Problem: from 12 crystals of four elements, find a crystal with a minimum direct gap of 8.28 eV (tolerance 0.20 eV). The minimum direct gap is computed with GLLB-SC in GPAW for one candidate at a time. Structural relaxation preceded the calculations and was done with PBE.

The following table gives the known mean atomic mass of every candidate.

<table>
<tr><th>candidate</th><th>mean atomic mass (u)</th></tr>
<tr><td>KScHf2O6 (Amm2)</td><td>53.7</td></tr>
<tr><td>K2AlAgCl6 (Fm-3m)</td><td>42.6</td></tr>
<tr><td>ScAl2BiO6 (R3)</td><td>40.4</td></tr>
<tr><td>BaSrMg4Bi4 (P-3m1)</td><td>115.8</td></tr>
<tr><td>CsRbPtCl6 (F-43m)</td><td>69.6</td></tr>
<tr><td>InAgSeS (I2_12_12_1)</td><td>83.4</td></tr>
<tr><td>ZnCdSn2O6 (R3)</td><td>51.1</td></tr>
<tr><td>HfSi2GeO8 (Pmmm)</td><td>36.3</td></tr>
<tr><td>SrTi2PbO6 (I4mm)</td><td>48.7</td></tr>
<tr><td>GaInAsP (P3m1)</td><td>72.6</td></tr>
<tr><td>ScAlSi2O7 (C2)</td><td>21.8</td></tr>
<tr><td>ZrHfTi2O8 (Pm)</td><td>41.1</td></tr>
</table>

For crystals of four elements, earlier results suggest that a higher mean atomic mass usually comes with a smaller minimum direct gap, so the choice follows that trend.

First, KScHf2O6 is calculated, with a minimum direct gap of 6.80 eV. The value is too low. Moving to a lower mean atomic mass, we calculate HfSi2GeO8, whose mean atomic mass is 36.3 u, and obtain 3.91 eV. The result for HfSi2GeO8 does not follow the rule of thumb, since it is further from the target. The mean atomic mass is only part of the picture, and the search goes on. A candidate with a lower mean atomic mass should bring the value up. The next one is ScAlSi2O7, whose mean atomic mass is 21.8 u, and it gives 8.15 eV. With a result this close to 8.28 eV, this crystal is the one looked for, and the search is complete.